Finding the biaxial strain in the (0001) plane that gives GaInAsP (P3m1) the wanted minimum optical phonon frequency

So, for GaInAsP (P3m1), we're looking for the biaxial strain in the (0001) plane where the minimum optical phonon frequency comes out at 40.7 cm⁻¹, within 0.4 cm⁻¹. Each run is a GFN1-xTB calculation in tblite. The runs available to us cover -2.4, -1.2, 0, +1.2 and +2.4 %, and nothing in between.

Our first run is at 0 %, and it returns 38.5 cm⁻¹.

This falls short of the target. One result alone doesn't tell us which way to go, so a second run at +1.2 % follows and gives 40.5 cm⁻¹. Here the result is inside the tolerance, and the search is done after two runs.